## Biaxial strain in the (10-10) plane required for a target in-plane stress in MgTe (wurtzite)

The question was at which biaxial strain in the (10-10) plane the in-plane stress of MgTe (wurtzite) reached -0.711 GPa, within 0.200 GPa. It was answered with PBE calculations in VASP. Runs were available for -3, -1.5, +1.5 and +3 %, and only for these.

A first run was made at +3 %. It gave 1.535 GPa.

The value so far was too high. Because more stretching needs more tensile stress, the next run used -1.5 %, which gave -0.772 GPa. This was within the tolerance, and the search ended after two runs.